For Cu (fcc), the biaxial strain in the (001) plane is varied until the mean nearest-neighbour distance is within 0.0030 Å of 2.4697 Å. All runs use r2SCAN in the unnamed plane-wave code. Runs exist for -2.4, -1.6, -0.8 and 0 % only. Other settings are not covered.

Starting value: 2.5297 Å at 0 %. Value so far: too high. Physically, stretching a crystal usually moves its atoms apart. The search therefore moves to −0.8 %, with the result 2.5095 Å. From the last two points, a straight line predicts the target at about −2.38 %. Running at −2.4 %, the nearest available value, gives 2.4690 Å. The result matches 2.4697 Å within the tolerance. The search ends after three runs.